### Which of the crystals of space group P4/mmm has the maximum zone-centre phonon frequency without LO shift we want

Finding which of the 12 crystals of space group P4/mmm has a maximum zone-centre phonon frequency without LO shift of 328.5 cm⁻¹, within 20.0 cm⁻¹, meant calculating the candidates one after the other, which I did with r2SCAN in the unnamed code.

The mean atomic mass, which did not need calculating, is given for each candidate in the table below.

```
candidate  mean atomic mass (u)
HfTiPC                    67.34
ScNbSn2O6                 47.13
KLaZr2O6                  45.64
NiCu                      61.12
KNaTa2O6                  52.00
K2HF                      24.55
Ta2Al5Rh                  74.97
GaAlN2                    31.18
ZnCdSn2O4                 59.90
TaCo2Ag                  101.67
KLaTi2O6                  36.97
TiRu2Ge                   80.66
```

The choice was guided by earlier results for crystals of space group P4/mmm, where those with a higher mean atomic mass mostly have a lower maximum zone-centre phonon frequency without LO shift. The search began with TaCo2Ag, at 263.7 cm⁻¹. The value fell short, so I went on to TiRu2Ge, whose mean atomic mass of 80.66 u is lower. It came out at 320.6 cm⁻¹. That matches 328.5 cm⁻¹, so this crystal is the one the search was after.